**Determining the thickness of a film with (010) faces needed for a given surface energy of Zr3TiN2 (Amm2)**

This section shows how the thickness of a film with (010) faces needed for a surface energy of 1.883 J/m² in Zr3TiN2 (Amm2) can be found by calculation. We accept a deviation of 0.004 J/m² and use PET-OMat-S in UPET. It should be kept in mind that runs are possible at 3.8, 7.7, 11.5 and 15.4 Å and at no other settings.

We begin at 7.7 Å and obtain 1.918 J/m². The value is above the target, but one run alone does not show which way to move. A second run at 11.5 Å yields 1.894 J/m². We are still short of the target, although the direction is right. We therefore proceed to 15.4 Å and find 1.883 J/m². The value agrees with the target of 1.883 J/m² within the tolerance, which concludes the search after three runs.